At which pressure does the volume per atom of Sr2MoO4 (I4/mmm) reach 12.888 Å³, within 0.050 Å³? This was determined with PBEsol calculations in VASP. At 0, 3, 6 and 12 GPa, and at no other setting, runs could be performed.

A value of 13.806 Å³ is obtained in the first run, at 0 GPa.

So far the result is too high, and pressure lowers the volume per atom. The search therefore moves to 3 GPa, where the value is 13.542 Å³.

Joining the last two runs by a straight line gives an estimate of about 10.4 GPa, and the closest setting that can be used, 12 GPa, gives 12.898 Å³.

The result meets the target of 12.888 Å³ within the tolerance, which ends the search.